The target was an elastic constant C12 of 122.80 GPa, within 4.00 GPa. The candidates were 10 crystals of space group P-6m2. I calculated one at a time, with SevenNet-0 in SevenNet. Below is what earlier calculations give for the volume per atom of each candidate.

| candidate | volume per atom (Å³) |
|---|---|
| AlW2N3 | 9.9 |
| ScAlBi2O6 | 14.1 |
| AlGaIn2Se6 | 25.4 |
| LuSc2AlO6 | 12.1 |
| Cr6GaBi | 13.7 |
| MgZnNF | 12.4 |
| ZrCo6Si3Ge3 | 12.8 |
| Sc4CdPb | 23.6 |
| Lu2GaInO6 | 13.1 |
| GaInBi2O6 | 14.8 |

Earlier results help here. For crystals of space group P-6m2, those with a larger volume per atom mostly show a lower elastic constant C12. So the volume per atom guides the search.

I started with ScAlBi2O6, which gave 141.55 GPa.

Too high. Next was GaInBi2O6, with a larger volume per atom of 14.8 Å³. The result was 121.47 GPa.

That matches 122.80 GPa within the tolerance. This is the one. It took two runs.